At which biaxial strain in the (0001) plane does the mean nearest-neighbour distance of TaNbN2 (P-6m2) come to 2.2186 Å, within 0.0020 Å? We settle this by calculations with PBEsol in GPAW 26.7.0. Calculations are available only at the following settings: -1.5, 0, +1.5 and +3 %.

A first calculation at 0 % yields 2.1927 Å.

With the result too low, we can rely on a simple physical fact: stretching a crystal usually moves its atoms apart. The setting that this suggests next is +1.5 %, and it gives 2.2051 Å.

A straight line through the last two runs reaches the target at about +3.1 %. The nearest available setting is +3 %, which gives 2.2177 Å.

The result lies within the tolerance of the target value, so no further runs are needed.